### Screening of crystals that contain zinc for a target band gap

Among 15 crystals that contain zinc, one with a band gap of 0.79 eV, within 0.10 eV, is to be found. Candidates are calculated one at a time with PBE in CP2K 2026.2. Relaxation of the structures was done earlier, with PBEsol, a different method.

Each candidate's mean atomic mass is known from the start. The values are as follows.

\begin{tabular}{lr}
\hline
candidate & mean atomic mass (u) \\
\hline
ZnSiN2 (R3m) & 30.4 \\
MgZnPt (Imma) & 94.9 \\
Mg4ZnO5 (R-3m) & 24.3 \\
Nb6ZnNi (Pm-3) & 85.2 \\
Zr2ZnPd (P4/mmm) & 88.6 \\
Zn3Ge2As2O2 (I4/mmm) & 58.1 \\
ZnCdHgS3 (P3m1) & 79.1 \\
LiZnPt6 (P4/mmm) & 155.3 \\
ZnCd2Te2Se (P3m1) & 104.1 \\
ZnGeP2 (I-42d) & 50.0 \\
Ba2ZnWO6 (Fm-3m) & 62.0 \\
ZnS (R3m) & 48.7 \\
MgZn3O4 (P4/mmm) & 35.6 \\
TiZnCu2S4 (I-4) & 46.1 \\
ZnNi2O4 (I4\_1/a) & 35.3 \\
\hline
\end{tabular}

Among crystals that contain zinc, a higher mean atomic mass has mostly gone with a smaller band gap in earlier results. The choice is guided by this. First candidate: ZnNi2O4. Result: 0.00 eV. To bring the result up, Mg4ZnO5 is calculated next, with a lower mean atomic mass of 24.3 u. It gives 3.40 eV. A straight line through the last two points meets the target at a mean atomic mass of about 32.7 u. ZnSiN2 is taken as nearest, at 30.4 u, and gives 0.84 eV. With this, a crystal matching the target of 0.79 eV is identified. The search ends here.